**Finding the share of As replaced by P at which K5AuAs2 (P6_3/mmc) reaches the wanted density**

My goal was a density of 3.25 g/cm³ for K5AuAs2 (P6_3/mmc), within 0.02 g/cm³, by adjusting the share of As replaced by P. I did the calculations in VASP at the PBEsol level. Any run I do has to be at one of 0, 25, 50, 75 and 100 %, as no other settings are possible.

I started at 50 % and got 3.17 g/cm³. Since the value was too low and one run says nothing about the direction, I checked 100 % too and found 2.98 g/cm³.

Following a straight line through the last two results, I expected the target near 29 %. So I tried 25 %, the nearest setting, and got 3.26 g/cm³. Close enough to the target, so I stopped here.